Finding the strain along [110] under uniaxial stress that gives B2AsN (P-4m2) a chosen uniaxial stress

We want to find the strain along [110] under uniaxial stress at which B2AsN (P-4m2) has a uniaxial stress of −7.3 GPa, within 0.9 GPa. To find it, we use calculations with PET-OMat-S, carried out in UPET. Calculations are available only at the following settings: -3, -1.5, +1.5 and +3 %.

At +1.5 %, the first calculation gives 4.9 GPa. The value so far is too high. Since more stretching needs more tensile stress, the next setting should lie on the side this indicates, so we try −1.5 %. It gives −4.1 GPa. From a straight line through the two most recent results, the target lies at about −2.6 %. So the next run is at −3 %, the nearest available setting. It gives −7.7 GPa. This is within the tolerance of the target, so the search ends here.